Among 10 crystals that contain gallium, the aim is one with a minimum direct gap of 0.494 eV, give or take 0.100 eV. The minimum direct gap is calculated with vdW-DF-cx in SIESTA for one candidate after another. The structures themselves come from an earlier relaxation with PBE. Already on hand for all candidates is the mean atomic mass, given below.

```
candidate           mean atomic mass (u)
GaIn2BiO6 (R3)                     60.43
Ga3InCu4O8 (P-3m1)                 44.14
ScGaIn2O6 (R3)                     44.03
AlGaO3 (C2/m)                      28.94
GaIn2BN4 (Pm)                      45.78
GaAlSb2 (Cm)                       85.06
CaGa2Si2O8 (P-3c1)                 27.98
LaSc2GaO6 (R3)                     39.45
AlGaIn2O6 (R3)                     42.23
AlGa2N3 (Cc)                       34.74
```

For crystals that contain gallium, earlier calculations suggest that the minimum direct gap is mostly smaller when the mean atomic mass is higher. The choice of candidates follows that trend.

1. The first candidate is Ga3InCu4O8, and its minimum direct gap comes out as 0.960 eV.
2. Too high, then. Next is GaIn2BN4, whose mean atomic mass of 45.78 u is higher, and it yields 0.498 eV.

That matches the target of 0.494 eV, so this crystal is the one sought.